# Which of the crystals of four elements has the wanted Debye temperature

The task is to find, among 11 crystals of four elements, a crystal with a Debye temperature of 305.29 K, to within 10.00 K. Each candidate is calculated separately with SevenNet-l3i5 in SevenNet.

Before we begin, it helps to see what is known. Earlier calculations give the following volumes per atom for the candidates.

| candidate | structure | volume per atom (Å³) |
|---|---|---|
| ZrHfNb2O8 | C222 | 14.130 |
| NiPt4W2Si5 | Pm | 14.909 |
| VFeIrGe | F-43m | 13.228 |
| Sc3AlCd2O8 | R-3m | 12.741 |
| Sr2ZrRuO6 | P4/mmm | 13.638 |
| ScAlSi2O7 | C2 | 10.727 |
| HfNbSiC | R3m | 14.874 |
| Hf2SiGeO8 | Pmmm | 10.780 |
| SnPbBi2O6 | R-3 | 16.946 |
| MgZnSi2O6 | P2/m | 9.828 |
| Sr2TiPbO6 | P4mm | 15.061 |

Earlier results for crystals of four elements show that those with a larger volume per atom mostly have a lower Debye temperature. We use this to guide the choice. Our first calculation is for SnPbBi2O6. The Debye temperature is 242.90 K. Too low. To bring the value up, we move to a smaller volume per atom. The next candidate is Sr2TiPbO6 with 15.061 Å³, and it gives 302.16 K. We stop at Sr2TiPbO6. Its value of 302.16 K meets the target of 305.29 K, after two runs in total.